### Which share of Hf replaced by Ti gives Hf (fcc) the entropy at 298 K we want

For Hf (fcc), I searched for the share of Hf replaced by Ti that gives an entropy at 298 K of 37.94 J/(K·mol of atoms), within 0.70 J/(K·mol of atoms). The runs used PBEsol in VASP 6.6.1. I can only run it at 0, 25, 75 and 100 %.

At 100 %, the first result is 34.55 J/(K·mol of atoms).

Since the first run already used a setting at the end of the range, there was nowhere to go but back. Its value had been too low. I moved to 75 %. That run gives 38.40 J/(K·mol of atoms).

That result meets the target within the tolerance. No further runs are needed.

For exactly 37.94 J/(K·mol of atoms), interpolation between the runs gives about 78.0 %.